This section reports on a search for the biaxial strain in the (001) plane at which K2TaNbO6 (P4mm) attains a band gap of 1.49 eV, with a tolerance of 0.01 eV. All runs use PBE in ABINIT. Runs are possible at -2, -1, 0, +1 and +2 % and at no other settings.

The initial run was made at 0 % and produced 1.60 eV. To determine the direction of change, given that the value is too high, a second run was made at -2 %. It produced 1.69 eV.

A linear estimate from the last two results places the target at about +2.4 %. The run was made at +2 %, the closest setting available, and yielded 1.49 eV. The result is within the tolerance, so no further runs are required.